**Finding the biaxial strain in the (001) plane that gives CuAgGeS3 (Cm) a chosen density**

We look for the biaxial strain in the (001) plane that brings the density of CuAgGeS3 (Cm) to 4.732 g/cm³, allowing a tolerance of 0.005 g/cm³. The calculations use r2SCAN in GPAW. Since calculations could be done at -2.25, -1.5, -0.75 and 0 % only, the question must be answered among these values.

At 0 %, the starting point, the result is 4.640 g/cm³. The value so far is too low. Since stretching a crystal usually lowers its density, the next setting to try is -1.5 %, which gives 4.702 g/cm³. A straight line through the last two runs reaches the target at about -2.23 %. The nearest available setting is -2.25 %, which gives 4.735 g/cm³. That is close enough to 4.732 g/cm³, and the search stops after three runs.